Of 12 crystals of three elements, which reaches a band gap of 4.020 eV, within 0.100 eV? Calculations with LDA in PySCF 2.15.1 answer this, one candidate at a time. Geometries come from a prior relaxation with PBEsol. The following table gives the known mean atomic mass of each candidate.

| candidate | mean atomic mass (u) |
|---|---|
| SiGeO4 (Cmmm) | 27.45 |
| Al4AsP3 (P-4m2) | 34.47 |
| Zr3HfO8 (P-4m2) | 48.35 |
| TaAlO4 (P-4m2) | 45.32 |
| NbFeSb (half-Heusler) | 90.17 |
| K3IO (Pm-3m) | 52.04 |
| Ru2SiGe (Pmn2_1) | 75.71 |
| NdRh3C (Pm-3m) | 93.00 |
| LuNiBi (half-Heusler) | 147.55 |
| BiFeO3 (R3c) | 62.56 |
| Si4Sn3Pb5 (P3m1) | 125.37 |
| Ca5As3H (P6_3/mcm) | 47.35 |

For crystals of three elements, earlier results link a higher mean atomic mass to a smaller band gap in most cases. The choice follows this rule. Starting with LuNiBi gives a band gap of 0.148 eV. The value lies below the target, so Zr3HfO8 is chosen for its lower mean atomic mass, 48.35 u. It yields 3.990 eV. The result is within the tolerance. This crystal is the one sought, found after two runs.